**Tuning the density of GaAlN2 (P3m1) by biaxial strain in the (0001) plane**

Objective: find the biaxial strain in the (0001) plane at which the density of GaAlN2 (P3m1) reaches 4.70 g/cm³ within 0.01 g/cm³. Each run is a PBEsol calculation in Quantum ESPRESSO. Runs are available only at the following settings: -1, -0.5, 0, +0.5 and +1 %.

The initial calculation at −0.5 % yields 4.77 g/cm³. As stretching a crystal usually lowers its density, a value that is too high indicates on which side to continue. The next run uses +0.5 % and yields 4.70 g/cm³. The search is terminated: the tolerance is satisfied after two runs.